Among 12 crystals that contain carbon, a crystal is sought whose minimum direct gap is 0.898 eV, to within 0.080 eV. For this purpose the minimum direct gap is calculated candidate by candidate with rSCAN using GPAW 26.7.0. The crystal structures had been relaxed beforehand with PBEsol. The mean atomic mass of each candidate is already known and is listed in the table below.

| candidate | structure | mean atomic mass (u) |
|---|---|---|
| TaGaC2 | P6_3mc | 68.67 |
| Si5CN8 | F-43m | 18.89 |
| HfSi4C5 | P3m1 | 35.09 |
| Si3SnC4 | P3m1 | 31.38 |
| TiSiC2 | P6_3mc | 24.99 |
| VGaC2 | P6_3mc | 36.17 |
| ZrC | P6_3mc | 51.62 |
| Sc2H2C | I-4m2 | 20.79 |
| SiC | Imm2 | 20.05 |
| Lu2H2C | I-4m2 | 72.79 |
| Si3GeC4 | P3m1 | 25.62 |
| VInC2 | R3m | 47.45 |

For crystals that contain carbon, a higher mean atomic mass has mostly been found to go with a smaller minimum direct gap in earlier results, and the choice of the next candidate is guided accordingly.

The first candidate is VGaC2, for which a minimum direct gap of 1.073 eV is obtained.

To lower the result, a crystal with a higher mean atomic mass is required, and VInC2, with 47.45 u, is selected. It gives 1.366 eV.

For VInC2, the result departs from the target instead of approaching it. The mean atomic mass therefore cannot be the sole guide, and the search goes on. Since the value exceeds the target, a candidate with a higher mean atomic mass is chosen, namely ZrC (51.62 u). The calculation yields 0.947 eV.

This crystal meets the target of 0.898 eV within the tolerance and is thus the one that was sought. The search required three runs.